## Effective electron mass screening of crystals of space group I-4 against a target value

Among 12 crystals of space group I-4, one is sought whose effective electron mass equals 0.15 mₑ to within 0.02 mₑ. Calculations with PBE in VASP 6.6.1 are made for a single candidate at a time.

The candidates and their band gap, as obtained in earlier calculations, are tabulated below.

```
candidate   band gap (eV)
Al5AsN4             1.865
MgZnCd2Te4          1.094
GeSnO4              2.696
Mg2ZnHgTe4          1.125
Zr2HfSiO8           4.087
ZrGeSn2O8           1.873
KLi2AgF4            2.641
BeSO4               6.929
AlCuSi2N4           2.102
AlInAg2Te4          0.521
GaAuGeSe4           0.557
ZnIn2S4             1.566
```

Among crystals of space group I-4, a larger band gap has mostly gone with a larger effective electron mass in earlier results. This trend is used to choose which candidate to try.

Starting with MgZnCd2Te4 gives an effective electron mass of 0.09 mₑ. Since the result is below the target, Mg2ZnHgTe4 is chosen next for its larger band gap of 1.125 eV. Its result is 0.11 mₑ. The value falls short of the target, so the next candidate should have a larger band gap. ZnIn2S4, at 1.566 eV, gives 0.20 mₑ. On the basis of the search rule and the values obtained, the required band gap lies between 1.125 eV and 1.566 eV. None of the candidates not yet calculated has a band gap in this interval, and the search therefore stops here. The nearest value obtained was 0.11 mₑ, for Mg2ZnHgTe4.